10 crystals that contain indium. Looking for a minimum direct gap of 0.811 eV (within 0.080 eV). One calculation per candidate, vdW-DF-cx in SIESTA 5.4.2. Note on geometry. Relaxed earlier with r2SCAN, a different method.

Mean atomic mass is already known for every candidate. Listed below.

\begin{tabular}{lr}
\hline
candidate & mean atomic mass (u) \\
\hline
AlIn2As2P (Cm) & 72.91 \\
Al3InN4 (Cm) & 31.47 \\
Al2GaInSbAs3 (P1) & 73.13 \\
Y2Sc2InN5 (Immm) & 45.26 \\
YSc3In2N6 (Amm2) & 44.79 \\
CsInMoS4 (F-43m) & 67.42 \\
Al2GaInO6 (R3) & 33.45 \\
Sc2Ga2InN5 (Immm) & 41.42 \\
GaIn3S4 (I-42m) & 67.80 \\
YAl2In2N5 (I-4m2) & 44.25 \\
\hline
\end{tabular}

Among crystals that contain indium, earlier results link a higher mean atomic mass to a smaller minimum direct gap in most cases. The choice follows this.

First calculation, Y2Sc2InN5: 0.669 eV.

Too low a result points to a lower mean atomic mass, and YAl2In2N5, at 44.25 u, is calculated next, yielding 1.078 eV.

Too high. Next comes YSc3In2N6, whose mean atomic mass is higher at 44.79 u. Its result is 0.865 eV.

That matches the target of 0.811 eV. This is the crystal we looked for.